## Pressure required for a target lattice parameter c in RuMo4 (I4/mmm)

RuMo4 (I4/mmm): the pressure is sought at which the lattice parameter c equals 21.240 Å within 0.007 Å. Runs use PBE in VASP. The available settings are limited to 0, 1.5, 3 and 4.5 GPa.

Run 1 at 0 GPa yields 21.327 Å. The last result was too high. Given that pressure usually shortens the lattice parameters, 3 GPa is chosen next. It yields 21.235 Å. The result lies within tolerance. Total: two runs. Interpolation between runs puts exactly 21.240 Å at about 2.84 GPa.